This search covered 17 crystals of three elements and sought a mean nearest-neighbour distance of 2.673 Å, within 0.060 Å. Each candidate was calculated individually with r2SCAN using VASP. For all candidates, the mean atomic mass was available beforehand and is listed below.

```
candidate                  mean atomic mass (u)
InBiSe2 (R-3m)                            120.4
MgCd3O4 (P3m1)                             53.2
BaCuO2 (Cmmm)                              58.2
Tl2CO3 (P6_3/mcm)                          78.1
TiMoN2 (Imm2)                              43.0
SnPbSe2 (R3m)                             121.0
Zr2SiN4 (spinel)                           38.1
AlInAs2 (P-3m1)                            72.9
Rb2ICl (P4/mmm)                            83.3
RbHgF3 (cubic perovskite)                  68.6
NbGeC2 (P3m1)                              47.4
Ga6Sb5As (Cm)                              91.8
HgCdTe2 (Cm)                              142.1
KNaPb7 (P3m1)                             168.1
Cs3LuBr6 (Fm-3m)                          105.3
ZrTi3O8 (C222)                             30.2
In5SbAs4 (I-4m2)                           99.6
```

For crystals of three elements, earlier results indicated that the mean nearest-neighbour distance was mostly larger when the mean atomic mass was higher. The choice of candidates followed this trend.

We began with KNaPb7, which gave 3.374 Å. To lower the result, we selected SnPbSe2, whose mean atomic mass of 121.0 u was lower, and obtained 2.880 Å. The last two results, joined by a straight line, pointed to a mean atomic mass of about 101.3 u. Among those left, In5SbAs4 was closest at 99.6 u, and it gave 2.672 Å. The search among crystals ended here, as this candidate matched the target within the tolerance.